This entry records a search among 16 crystals of space group I-4 that contain sulfur for one with a minimum direct gap of 2.190 eV, to within 0.200 eV. Candidates are calculated one after another using HSE06@PBE in GPAW. The crystal structures were relaxed beforehand with PBEsol.

The following table gives the known mean atomic mass of each candidate.

\begin{tabular}{lr}
\hline
candidate & mean atomic mass (u) \\
\hline
ZnAgPS4 & 47.5 \\
GaInAg2S4 & 66.1 \\
LiZnPS4 & 33.1 \\
MgSO4 & 20.1 \\
In2CdS4 & 67.2 \\
InPS4 & 45.7 \\
AlCdSbS4 & 55.6 \\
ZnGa2S4 & 47.6 \\
LiIn2AgS4 & 59.1 \\
SiGeS4 & 38.2 \\
YPS4 & 41.4 \\
CdSO4 & 34.7 \\
ZnAg2SnS4 & 66.0 \\
BPS4 & 28.3 \\
Ga2HgS4 & 66.9 \\
Li2GePbS4 & 52.7 \\
\hline
\end{tabular}

Previous results for crystals of space group I-4 that contain sulfur point to an opposing tendency, namely that a higher mean atomic mass mostly accompanies a smaller minimum direct gap. This informs the choice.

Starting with ZnAg2SnS4, the result was 1.512 eV. As the value is too low, the search moved to a lower mean atomic mass, choosing LiIn2AgS4 (59.1 u). The calculation gave 2.328 eV. The result matches the target of 2.190 eV, so this is the crystal that was looked for. The search took two runs.